The target is a density of states near the Fermi level of 0.51 states/eV per atom, with a tolerance of 0.03 states/eV per atom. We compute candidates from 11 crystals that contain niobium one after the other, using PBEsol in Quantum ESPRESSO.

We take the volume per atom of each candidate from earlier calculations and collect it in the table below.

\begin{tabular}{lrr}
\hline
candidate & structure & volume per atom (Å³) \\
\hline
SrNb2C2 & P2/m & 16.996 \\
HfTiNb2N4 & P2/m & 10.440 \\
ScTi6Nb & P-6m2 & 17.496 \\
TaNbIr2 & P4/mmm & 15.565 \\
Nb2Mo2CO3 & P3m1 & 10.795 \\
Nb2W2CN3 & P3m1 & 10.383 \\
TiTaNbRu3 & P4mm & 15.036 \\
Ta2Nb & CdI2 type & 18.110 \\
TiNbPC & P4/mmm & 12.926 \\
TiNbPb2O6 & P4/mmm & 12.643 \\
NbAlCu2 & Heusler & 13.759 \\
\hline
\end{tabular}

For crystals that contain niobium, earlier results link a larger volume per atom with a higher density of states near the Fermi level in most cases. The next choice relies on this.

We start with TiNbPb2O6. The calculation gives 0.24 states/eV per atom. Too low. Next comes TaNbIr2, with a larger volume per atom of 15.565 Å³. We obtain 0.77 states/eV per atom. A linear estimate from the last two results places the target near a volume per atom of 14.132 Å³. We take NbAlCu2, the closest remaining candidate at 13.759 Å³, and obtain 0.73 states/eV per atom. Too high. Next comes TiNbPC, with a smaller volume per atom of 12.926 Å³. We obtain 0.49 states/eV per atom. This crystal is the one the search looks for, and the search ends after four runs.